Which of 14 crystals of space group P6_222 has a formation energy of -0.340 eV/atom, within 0.040 eV/atom, was determined by calculating the formation energy of the candidates one by one with PET-OMat-S in UPET.

Values of the mean nearest-neighbour distance are available from earlier calculations for all candidates and are collected in the following table.

| candidate | mean nearest-neighbour distance (Å) |
|---|---|
| Al2Sn | 3.002 |
| LaAl2P | 2.679 |
| CrSn2 | 2.885 |
| NbAl2 | 2.732 |
| MoSn2 | 2.923 |
| MoPb2 | 2.994 |
| TaAl2 | 2.725 |
| TaGe2 | 2.679 |
| Mg2Ni | 2.636 |
| Al2Si | 2.748 |
| NbGe2 | 2.686 |
| NbSi2 | 2.593 |
| VSi2 | 2.489 |
| Mg2Pd | 2.756 |

Candidates were selected with the help of earlier results for crystals of space group P6_222, which show that a larger mean nearest-neighbour distance mostly coincides with a higher formation energy.

The calculation for MoSn2, chosen as the first candidate, yielded 0.212 eV/atom. A crystal with a smaller mean nearest-neighbour distance was required, since the result was too high. For NbGe2, with 2.686 Å, the calculation yielded -0.341 eV/atom. With this value, the crystal sought was found, and no further candidates were examined.